I looked for a minimum direct gap of 3.06 eV, within 0.09 eV, among 8 sheets that contain lead. Each candidate was calculated in turn, using r2SCAN+D3(BJ) in VASP 6.6.1.

Here is the mean nearest-neighbour distance of each candidate from earlier calculations.

| candidate | form | mean nearest-neighbour distance (Å) |
|---|---|---|
| PbF4 | 2 layers | 2.04 |
| HgPbSe2 | 2 layers | 2.70 |
| SnPbI6 | 2 layers | 2.93 |
| PbO | 3 layers | 2.23 |
| ZrPbBr6 | 2 layers | 2.69 |
| PbI2 | parallel, I over a deeper I | 3.24 |
| HgPbTe2 | parallel, Te over a hollow | 2.89 |
| CdPbTe2 | 2 layers | 2.88 |

For sheets that contain lead, earlier results show a clear trend. A larger mean nearest-neighbour distance usually means a smaller minimum direct gap. So I picked candidates with that in mind.

I started with SnPbI6, which gave 1.14 eV. That is too low, so I picked a crystal with a smaller mean nearest-neighbour distance: PbO, at 2.23 Å. It gave 2.93 eV. A linear estimate from the last two results points to a mean nearest-neighbour distance near 2.18 Å. The closest remaining candidate is PbF4 (2.04 Å). The result was 3.07 eV. This one fits, so I stopped here.